# Which pressure gives Ga2Fe3Co3C (P4mm) the volume per atom we want

So for Ga2Fe3Co3C (P4mm), we're looking for the pressure where the volume per atom comes out at 10.779 Å³, within 0.020 Å³. The runs are PET-OMat-S, done in UPET. Runs are possible at 0, 1.5, 3, 4.5 and 6 GPa. That's the full list.

Start with 0 GPa. It comes out at 11.137 Å³. The last value was too high. We know pressure lowers the volume per atom. That tells us the side to search. 1.5 GPa is next, and it gives 11.043 Å³. Draw a straight line through the last two runs. It hits the target at about 5.7 GPa. The nearest setting we can use is 6 GPa. There we get 10.780 Å³. This one is within the tolerance. So we are finished. It took three runs.